Adjusting pressure to reach a target volume per atom in FeNiP2Br2 (Pm)

For FeNiP2Br2 (Pm), the pressure is varied until the volume per atom comes to 15.65 Å³ within 0.08 Å³, with each run calculated by PET-MAD-S 1.6 in UPET 0.3.1. At present, the calculations can be carried out at 0, 3, 6 and 9 GPa only.

Starting at 0 GPa, the calculation gives 17.26 Å³. So far the result is too high. It is known that pressure lowers the volume per atom. Following this, the search moves to 3 GPa and obtains 16.53 Å³. Using a straight line through the two latest results gives about 6.6 GPa, and the run at 6 GPa, the nearest setting, gives 16.04 Å³. The linear estimate through the last two points is about 8.4 GPa. At 9 GPa, the nearest setting available, the result is 15.63 Å³. The search is complete after four runs, since the value meets the tolerance.